### Selecting from crystals that contain phosphorus by volume per atom

Among 11 crystals that contain phosphorus, one with a volume per atom within 0.50 Å³ of 21.77 Å³ is sought. Calculations with PBEsol in VASP are run for one candidate at a time. Already available for all candidates is the mean atomic mass, given in this table.

```
candidate           mean atomic mass (u)
Al2GaIn5Sb2P6 (Pm)                 70.45
MgZn2Si2GeP6 (Cm)                  39.14
AlGaInP3 (Pc)                      50.74
NaLaCd4P4 (P2/m)                   73.54
AuP2I (Pmma)                       96.45
Ba2SbPO6 (Fm-3m)                   52.34
GaPSe2S2 (C2)                      53.79
LaEuP2O8 (I-4m2)                   40.07
BaZrPI (R3m)                       96.61
Zr2Ru2AsP (P-6)                    81.75
GaIn5As2P4 (P1)                    76.46
```

The choice of candidates follows a pattern seen in earlier results for crystals that contain phosphorus: a higher mean atomic mass mostly comes with a larger volume per atom.

A first calculation for GaIn5As2P4 yields a volume per atom of 25.29 Å³.

That is too high, so a crystal with a lower mean atomic mass comes next: Al2GaIn5Sb2P6, with 70.45 u. It gives 25.44 Å³.

The result for Al2GaIn5Sb2P6 moved away from the target, against the rule of thumb, so mean atomic mass is not all that counts. The search goes on. With the result too high, GaPSe2S2 follows, having a lower mean atomic mass of 53.79 u. It gives 23.73 Å³.

Since the value is above the target, a candidate with a lower mean atomic mass is chosen: LaEuP2O8, at 40.07 u. Its result is 13.13 Å³.

The last two results, joined by a straight line, point to a mean atomic mass near 51.25 u. Next is AlGaInP3, whose mean atomic mass of 50.74 u is the closest remaining. The result is 21.87 Å³.

The search ends here, since this crystal meets the target of 21.77 Å³.